Finding the strain along [001] under uniaxial stress that gives Zr3HfO8 (Pmm2) a target band gap

Question: at which strain along [001] under uniaxial stress does the band gap of Zr3HfO8 (Pmm2) reach 6.23 eV, within 0.01 eV? Calculations with HSE06@PBE in GPAW 26.7.0 answer it. The geometries used here were relaxed with PBEsol beforehand. Settings are limited to -1.2, 0, +1.2 and +2.4 %.

At 0 %, the first run gives 6.18 eV.

The result is too low. To find the direction, a second run is made at +1.2 %, which gives 6.22 eV. The target, 6.23 eV, is reached within tolerance, so the search ends here after two runs.